In this example we search 11 crystals of space group R3m for an effective electron mass of 0.19 mₑ, allowing 0.01 mₑ, and we calculate the effective electron mass of one candidate at a time with PBEsol in the unnamed code.

The table below gives the band gap of every candidate, taken from earlier calculations.

```
candidate   band gap (eV)
MgZn4Se4S           1.373
Zn5Te2Se3           0.498
AlIn4P5             0.892
Ga2In5P7            0.577
Mg2Zn2CdS5          1.708
Be4CdSe2S3          2.094
Zn3CdSeS3           1.432
ScAlSb2O6           3.102
AlGa2In2P5          0.868
ZnS                 2.113
Al2GaIn2N5          0.696
```

For crystals of space group R3m, earlier results suggest that the band gap and the effective electron mass tend to rise together: a larger band gap mostly comes with a larger effective electron mass. This helps us choose among the candidates. The search opens with AlGa2In2P5, whose calculated effective electron mass is 0.10 mₑ. Since the value is too low, the search turns to a larger band gap, choosing MgZn4Se4S (1.373 eV). It gives 0.12 mₑ. As the last result is too low, we pick Mg2Zn2CdS5, whose band gap of 1.708 eV is larger, and find 0.19 mₑ. The search ends with Mg2Zn2CdS5, whose value of 0.19 mₑ meets the target after three runs.